We want the shear strain between [1-100] and [11-20] at which Al (hcp) has a mean nearest-neighbour distance of 2.780 Å, within 0.004 Å. To find it, runs are made with PET-OMAD-S in UPET 0.3.1. Calculations can be run only at the following settings: 0, +1.5, +3 and +4.5 %.

The search starts at 0 %. The result there is 2.824 Å.

With the first setting already at the limit of the range and its result too high, every remaining candidate lies on one side. Next in line is +3 %, with a result of 2.788 Å.

That was a move in the right direction, though not a large enough one. Going further, to +4.5 %, gives 2.770 Å.

The search ends without a setting that fits. Between +3 % and +4.5 %, which sit next to each other among the available settings, the results bracket 2.780 Å but both miss the tolerance. The nearer one is +3 %, giving 2.788 Å, and a straight-line estimate places the target at about +3.7 %.